Finding the thickness of a film with (11-20) faces that gives ZnBe3Te2S2 (R3m) a chosen ionisation energy

Using VASP 6.6.1 with HSE06, runs at several values of the thickness of a film with (11-20) faces are made until the ionisation energy of ZnBe3Te2S2 (R3m) is within 0.1 eV of 6.2 eV. The structures used here come from an earlier relaxation with PBE. Runs are available only at the following settings: 3.8, 5.8, 7.7 and 9.6 Å.

Starting at 9.6 Å, the calculation gives 5.9 eV.

Since the first value, taken at one end of the available settings, was too low, the remaining candidates all lie on a single side. Next comes 7.7 Å, and it gives 6.0 eV.

Going the same way a bit further, the run at 5.8 Å gives 6.2 eV.

The result lies within the tolerance, and the search is finished.